## Screening crystals of space group Pnma for a target effective electron mass

Using GPAW 26.7.0 with LDA, 8 crystals of space group Pnma are screened one at a time for an effective electron mass of 0.38 mₑ, within 0.01 mₑ. Prior to the calculations, each structure was relaxed with r2SCAN+D3(BJ).

Earlier calculations give the band gap for every candidate, as listed below.

```
candidate,band gap (eV)
SbSBr,1.563
HgS,1.232
HgSe,0.742
SbSCl,1.496
BiSBr,1.800
In2SeS,0.429
BiTeBr,1.115
SbSI,1.490
```

Guided by earlier results for crystals of space group Pnma, where a larger band gap mostly came with a larger effective electron mass, the search picks candidates accordingly. Run 1: BiTeBr, with 0.25 mₑ. That is too low, so a crystal with a larger band gap is next: SbSI, with a band gap of 1.490 eV. It gives 0.33 mₑ. A straight line through the last two results puts the target at a band gap of about 1.724 eV. Of the remaining candidates, BiSBr comes nearest (1.800 eV), and it gives 0.38 mₑ. Since this crystal fits, the search stops after three runs.